**Which of the crystals of space group Cmcm has the wanted band gap**

We look for a crystal among 12 crystals of space group Cmcm with a band gap of 3.59 eV, to within 0.20 eV. Each candidate is calculated separately, using HSE06@PBE in GPAW. The geometries used here come from an earlier relaxation with PBEsol.

Each candidate's mean atomic mass is known in advance. The values are:

```
candidate  mean atomic mass (u)
MgSeO4                     27.9
NaMgF3                     20.9
Li2SO4                     15.7
NaNbO3                     32.8
Al2SnO5                    31.6
Li2TeO4                    29.4
RbKHgO2                    71.4
LaY2NbO7                   47.4
LiH2IO                     30.4
NaBF4                      18.3
CsAg2I3                   121.6
Li2SeO4                    22.4
```

The search is guided by a trend seen in earlier results for crystals of space group Cmcm. Those with a higher mean atomic mass mostly have a smaller band gap.

For the first candidate, Li2SeO4, the calculation gives 5.56 eV. That is too high, so the next candidate has a higher mean atomic mass: LaY2NbO7, with 47.4 u. It gives 4.99 eV. The target lies below this result, so the search continues with RbKHgO2, which has a higher mean atomic mass of 71.4 u. It yields 3.66 eV. This is the crystal the search was looking for.